Screening crystals that contain indium by band gap

The target is a band gap of 1.23 eV, within 0.06 eV, and the candidates are 12 crystals that contain indium. Calculations with PBE in SIESTA 5.4.2 are run for one of them at a time. From earlier calculations we already know the formation energy of every candidate. They are collected here.

| candidate | formation energy (eV/atom) |
|---|---|
| LaGaIn2O6 (R3) | −2.0590 |
| La2InNi2 (P4/mbm) | −0.3680 |
| Y2AlGaIn2N6 (Pm) | −0.7265 |
| In2PCl (Pmn2_1) | −0.4612 |
| Al3InP4 (R3m) | −0.5147 |
| Al4GaIn2As6P (Cm) | −0.4174 |
| Ga5InP6 (Cm) | −0.3651 |
| In4Cu (Ccce) | 0.0462 |
| Sc4InN5 (R-3m) | −1.6758 |
| Al2GaIn2N5 (C2) | −0.6979 |
| In5As2P3 (R3m) | −0.2402 |
| Al2Ga5InP8 (I-4) | −0.4428 |

Earlier results for crystals that contain indium show that those with a higher formation energy mostly have a smaller band gap, and this guides the choice.

The search begins with In2PCl, whose band gap turns out to be 0.53 eV. That is too low, so we turn to a crystal with a lower formation energy: Y2AlGaIn2N6, whose formation energy is −0.7265 eV/atom. It gives 1.21 eV. With this crystal the target of 1.23 eV is met, and the search ends after two runs.